Calculations with PBEsol in VASP 6.6.1 determine at which pressure the density of states at the Fermi level of V3Ga (Pm-3n) reaches 1.96 states/eV per atom, to within 0.01 states/eV per atom. The accessible settings are limited to 0, 4, 8 and 16 GPa.

At 0 GPa, the first run yields 2.10 states/eV per atom. The opening run, at an extreme setting, gave too high a value. That leaves settings on a single side. Next is 8 GPa, with a result of 2.03 states/eV per atom. Drawing a straight line through the last two points puts the target near 16.0 GPa. At 16 GPa, the nearest available setting, the value is 1.96 states/eV per atom. This meets the target: at 16 GPa, the value is 1.96 states/eV per atom, after three runs.